Search among crystals that contain strontium for a target elastic constant C44

Which of 10 crystals that contain strontium has an elastic constant C44 of 17.82 GPa, within 4.00 GPa? The elastic constant C44 is calculated with SevenNet-l3i5 in SevenNet 0.13.0, one candidate at a time. Earlier calculations provide the volume per atom for all candidates, as shown here.

| candidate | volume per atom (Å³) |
|---|---|
| SrAl2 (cubic Laves) | 23.696 |
| Sr4Al3GaGe4 (P-6m2) | 25.729 |
| Ba2SrHf3O9 (P-3m1) | 14.630 |
| Sr2AsF (P4/mmm) | 26.527 |
| BaSr2Hf3O9 (P-3m1) | 14.414 |
| Ba2SrHf3O9 (P4/mmm) | 14.629 |
| SrZnO2 (R-3m) | 19.491 |
| SrMg2N2 (P4mm) | 16.860 |
| Sr2NbPO6 (P4/mmm) | 12.563 |
| SrHfCu10 (P6/mmm) | 14.831 |

The candidates are crystals that contain strontium. Earlier results for crystals that contain strontium indicate that a larger volume per atom mostly comes with a lower elastic constant C44, and this guides which candidate is tried.

First candidate: Ba2SrHf3O9 (P-3m1), giving 105.69 GPa. The next candidate, Sr2AsF, has a larger volume per atom of 26.527 Å³ and gives 13.05 GPa. The last two results, joined by a straight line, point to a volume per atom of about 25.914 Å³. Of the remaining crystals, Sr4Al3GaGe4 (25.729 Å³) is nearest, with 20.21 GPa. This crystal is the one that was looked for. No further candidates are checked.